## Setting the electron affinity of HfO2 (P4_2/nmc) by varying the thickness of a film with (100) faces

Our question concerns HfO2 (P4_2/nmc): which thickness of a film with (100) faces yields an electron affinity of 2.237 eV within 0.010 eV? We proceed by running PBE calculations in Quantum ESPRESSO. Since calculations could be done at 5.4, 7.2, 9 and 10.8 Å only, the question must be answered among these values.

We begin at 9 Å and obtain 1.965 eV.

This is too low, and a single run does not tell us which way to move, so a second run is made at 5.4 Å. It gives 2.233 eV.

We have thus reached 2.237 eV within the tolerance, and the search finishes here.